**Candidates from crystals that contain germanium for a required elastic constant C11**

Using PBEsol in the unnamed code, calculate the elastic constant C11 of 11 crystals that contain germanium one by one until one comes to 113.8 GPa within 7.0 GPa. Volume per atom for each candidate, from earlier calculations:

```
candidate,volume per atom (Å³)
NbRuGe (P-6m2),15.09
GeS (rock salt),18.99
SiGe5 (P-3m1),22.27
RbGe2AsBr2 (P-6m2),27.21
Ta2NbGe3 (P-3m1),17.56
ScAuGe (half-Heusler),19.82
TiMoGe (P-62m),15.39
Mg2HfGeSe6 (R3),23.10
CdGeSe2 (P4/mmm),21.88
Sr2MnGeO6 (P-3m1),12.36
TiVGe2 (P4/mmm),15.98
```

Earlier results for crystals that contain germanium show that those with a larger volume per atom mostly have a lower elastic constant C11. Used this to choose the next candidate.

Began with RbGe2AsBr2 and got 48.3 GPa.

The value is too low, so the next pick has a smaller volume per atom. Mg2HfGeSe6, with 23.10 Å³, gives 95.0 GPa.

The last two results, joined by a straight line, meet the target at a volume per atom of about 21.45 Å³. Of the remaining crystals, CdGeSe2 (21.88 Å³) is closest. It gives 116.9 GPa.

This crystal meets the target of 113.8 GPa. Search ended after three runs.